## Biaxial strain in the (001) plane as a means of setting the mean nearest-neighbour distance of AlGa6Sb7 (Imm2)

Using MACE at the MACE-MPA-0 level, we search for the biaxial strain in the (001) plane at which the mean nearest-neighbour distance of AlGa6Sb7 (Imm2) equals 2.6914 Å within 0.0006 Å. The available runs are restricted to settings of -0.5, 0, +0.5 and +1 %.

At −0.5 %, the first result is 2.6800 Å. The current value is too low. As stretching a crystal usually moves its atoms apart, the appropriate next setting is +0.5 %, for which the calculation returned 2.6876 Å. A linear estimate based on the last two runs places the target near +1.00 %. The closest available setting is +1 %, which yields 2.6915 Å. This falls within the tolerance, and the search is accordingly concluded.